Calculations with SevenNet-l3i5, performed in SevenNet 0.13.0, are used to locate the biaxial strain in the (0001) plane at which Zn6SeS5 (P3m1) has a mean nearest-neighbour distance of 2.363 Å, within 0.001 Å. Within this study, a crystal can be computed at -3, -2, -1 and 0 % only.

An initial run is made at -3 %, and it gives 2.341 Å. It is well established that stretching a crystal usually moves its atoms apart. As the current result was too low, the setting -2 % was the sensible next choice, and it returned 2.352 Å.

On a linear estimate from the last two runs, the target lies near -1.0 %. The nearest setting on offer is -1 %, with a result of 2.363 Å. The value is acceptably close to 2.363 Å, and no further runs are required.